At which share of In replaced by Mn does the lattice parameter a of InN (wurtzite) reach 3.509 Å, within 0.002 Å? Calculations with r2SCAN in the unnamed code can answer this. Runs were possible at a fixed set of settings only. These were 0, 4.17, 6.25 and 12.5 %.

At 0 %, the calculation gives 3.548 Å. The first run sat at one end of the range of settings, and its value was too high. That leaves only settings on one side. The next run uses 6.25 %. It gives 3.531 Å. Draw a straight line through the last two points. It reaches the target near 14.3 %. At 12.5 %, the nearest option, the result is 3.509 Å. The value is within the tolerance. No further runs are needed.